We search for the strain along [001] under uniaxial stress that brings the volume per atom of Co2Ni (Cm) to 10.83 Å³. The tolerance is 0.01 Å³. All runs use PET-OMat-S in UPET. Calculations can be done for 0, +1, +2 and +3 % and for no other setting.

A run at 0 % comes first. It gives 10.78 Å³. The current value is too low. The next setting follows from physics, because stretching a crystal usually gives it more volume. We choose +1 %. It yields 10.83 Å³. This is within the tolerance of the target, 10.83 Å³. The search ends here, after two runs.